Among 13 crystals of three elements, one with an electronic permittivity of 5.7, within 0.3, was sought. Each candidate was calculated in turn with PBEsol in Quantum ESPRESSO. The structures used here had first been relaxed with PBE. Before the search, the minimum direct gap of each candidate was already known from earlier calculations:

| candidate | minimum direct gap (eV) |
|---|---|
| BaTiO3 (R3m) | 3.029 |
| SiGeO4 (F-43m) | 4.089 |
| ZrSiO4 (F-43m) | 5.009 |
| K2CO3 (P6_3/mmc) | 3.240 |
| ScInN2 (Pmmn) | 1.798 |
| SrTiO3 (Amm2) | 2.489 |
| Sc2InN3 (P-3m1) | 2.059 |
| PbTiO3 (P4mm) | 2.804 |
| SrSnO3 (cubic perovskite) | 1.688 |
| BaTiO3 (cubic perovskite) | 1.868 |
| NaNbO3 (R3m) | 3.381 |
| Mg3ZnO4 (Pm-3m) | 3.129 |
| HfTiO4 (F-43m) | 4.019 |

The choice of the next candidate was guided by earlier results for crystals of three elements: in these, a larger minimum direct gap was mostly found together with a lower electronic permittivity.

1. The search began with ZrSiO4, whose electronic permittivity came out as 2.3.
2. Being too low, this pointed to a crystal with a smaller minimum direct gap. The choice was NaNbO3, with 3.381 eV, and it gave 5.2.
3. A straight line through the last two results put the target at a minimum direct gap of about 3.100 eV. Of the crystals left, Mg3ZnO4 came nearest (3.129 eV), and it gave 3.8.
4. Contrary to the rule of thumb, Mg3ZnO4 took the value further from the target. The minimum direct gap alone did not decide the outcome, and the search went on. Being too low, this pointed to a crystal with a smaller minimum direct gap. The choice was Sc2InN3, with 2.059 eV, and it gave 9.7.
5. The straight line through the two latest results met the target at a minimum direct gap of about 2.784 eV, and PbTiO3, at 2.804 eV, was the nearest candidate left. It gave 6.2.
6. From the last two results, a straight line pointed to a minimum direct gap of about 2.910 eV. The remaining crystal closest to this was BaTiO3 (R3m), with 3.029 eV. Its result was 5.6.

This crystal satisfied the target within the tolerance, and no further candidates were checked.